# Fermi velocity of Pt2Si (I4/mmm) as a function of pressure

r2SCAN calculations in the unnamed plane-wave code locate the pressure that gives Pt2Si (I4/mmm) a Fermi velocity of 11.03 ×10⁵ m/s, within 0.01 ×10⁵ m/s. We can run calculations only at 0, 2, 4, 6 and 8 GPa.

The search begins at 0 GPa, which gives 11.17 ×10⁵ m/s. The search opens at the extreme end of the range, and the result there is too high. That leaves settings on one side only. We run 2 GPa next and obtain 11.14 ×10⁵ m/s. A straight line through the last two runs reaches the target at about 9.3 GPa. The nearest available setting is 8 GPa, which gives 11.03 ×10⁵ m/s. That result meets the tolerance, and the search ends after three runs.